Which of 10 crystals that contain gold reaches a maximum atomic spin moment of 2.87 μB, to within 0.20 μB? Candidates are calculated in turn with PBE+U in VASP.

The table below lists the volume per atom of every candidate, taken from earlier calculations.

```
candidate          volume per atom (Å³)
CoAu2F8 (P2_1/c)                   15.5
GdAuGe3 (Cmmm)                     21.7
Gd2AuAs3 (Pnma)                    23.1
GdAu2Sb2 (P2_1/m)                  25.2
Ni2AgAuF7 (Imma)                   13.6
Gd2In5Au3 (P-4m2)                  24.9
CrTlAu2F6 (Fm-3m)                  17.1
EuAu4Sn2 (I4/mcm)                  23.7
Eu2Au2Pb (P4/mbm)                  28.3
EuAl2Au2 (P4/nmm)                  21.3
```

The choice is guided by earlier results for crystals that contain gold: in these, a larger volume per atom mostly comes with a larger maximum atomic spin moment.

1. First, Ni2AgAuF7 is calculated, giving a maximum atomic spin moment of 1.84 μB.
2. Since the result falls short of the target, the next choice is CrTlAu2F6, whose volume per atom of 17.1 Å³ is larger. It yields 2.92 μB.

This crystal is the one sought, which ends the search after two runs.